### Crystals that contain aluminium with a chosen band gap

Which of these 11 crystals that contain aluminium has a band gap of 4.382 eV, within 0.200 eV? The band gap is calculated with LDA (VWN) in FLEUR, one candidate at a time. Before these calculations, all structures had been relaxed with PBEsol.

To guide the choice, the mean atomic mass is known for all candidates:

| candidate | mean atomic mass (u) |
|---|---|
| AlN (rock salt) | 20.49 |
| AlCoIr2 (P3m1) | 117.59 |
| AlGaIn2S6 (P-6m2) | 51.87 |
| AlCuPt (P3m1) | 95.20 |
| AlRh (CsCl type) | 64.95 |
| Al2InAsP2 (I-4m2) | 50.94 |
| EuAl2 (cubic Laves) | 68.64 |
| YAlO3 (P3m1) | 32.78 |
| GaAlAs2 (P3m1) | 61.64 |
| GaAlAs2 (P-4m2) | 61.64 |
| AlGaO3 (R3c) | 28.94 |

Earlier results for crystals that contain aluminium show that those with a higher mean atomic mass mostly have a smaller band gap, which helps guide the choice.

The search starts with AlGaIn2S6, which gives 0.222 eV. That is too low, so the next candidate has a lower mean atomic mass: AlN, with 20.49 u. It gives 4.450 eV. That matches 4.382 eV within the tolerance, so this crystal is the one sought, found after two runs.